At which pressure does the lattice parameter c of Zr2HfTiO8 (P-4m2) reach 10.12 Å, within 0.03 Å? We answer this with r2SCAN calculations in the unnamed plane-wave code. The calculations cover only the settings 0, 4, 8 and 16 GPa.

The search opens with a run at 0 GPa. It yields 10.42 Å. The value so far is too high. Since pressure usually shortens the lattice parameters, the next run moves to 8 GPa, which gives 10.21 Å. The last step goes the right way but not far enough, so we move on to 16 GPa. It gives 10.06 Å. The settings 8 GPa and 16 GPa are neighbours, and the target 10.12 Å lies between their results, yet neither result falls within the tolerance. The closer of the two is 16 GPa, with 10.06 Å. A straight line between the two results reaches the target at about 12.8 GPa.